### Debye temperature across crystals that contain oxygen and choice of a crystal with the wanted value

Here the question is which of 12 crystals that contain oxygen reaches a Debye temperature of 530 K within 10 K, answered by calculating one candidate at a time with MACE-MPA-0 in MACE 0.3.16.

Each candidate's volume per atom has been obtained in earlier calculations. The values are summarised in the following table.

```
candidate                  volume per atom (Å³)
SrHfO3 (P4/mbm)                            14.0
BaSrHfSnO6 (P4mm)                          14.4
SrCaAu4O8 (I-4)                            14.1
ZrHf2SnO8 (R3m)                            11.1
ZnCdSeO (I2_12_12_1)                       19.5
CuAgO4 (Imma)                              14.3
NbAlO4 (C2/m)                              12.3
NaLiCo2O4 (P2/m)                            9.2
AlGa3In4O12 (R3)                           11.4
K2HfRuO6 (Fm-3m)                           13.1
LaScAl2O6 (P-3m1)                          12.0
SrHfO3 (cubic perovskite)                  14.2
```

In earlier results for crystals that contain oxygen, a larger volume per atom usually came with a lower Debye temperature. Candidates were selected with this in mind.

For NbAlO4, the first candidate, the result is 600 K. The value lies above the target. The search therefore moves to SrHfO3 (P4/mbm), whose volume per atom of 14.0 Å³ is larger, and obtains 495 K. Joining the last two results by a straight line gives an estimated volume per atom of about 13.4 Å³, and K2HfRuO6, with 13.1 Å³, is the closest candidate left. Its result is 534 K. This matches 530 K within the tolerance, and the search ends with this crystal.